I am looking for the strain along [001] under uniaxial stress at which the density of Ba4As3 (I-43d) comes to 5.54 g/cm³ (within 0.01 g/cm³), using PBEsol in Quantum ESPRESSO 7.5. I have set up calculations at -4.5, -3, -1.5 and 0 % only. Settings between these values are not possible.

My first calculation was at 0 %. The result is 5.41 g/cm³. The value so far was too low. Since stretching a crystal usually lowers its density, I moved to −3 %, on the side this points to, and obtained 5.50 g/cm³. From a straight line through the two most recent points, the target should be near −4.3 %. Running at −4.5 %, the closest available setting, gives 5.54 g/cm³. This meets the target within the tolerance, so I concluded the search after three runs.

The runs described in this report are summarised below in the order they were made.

```
strain (%)  density (g/cm³)
0                      5.41
−3                     5.50
−4.5                   5.54
```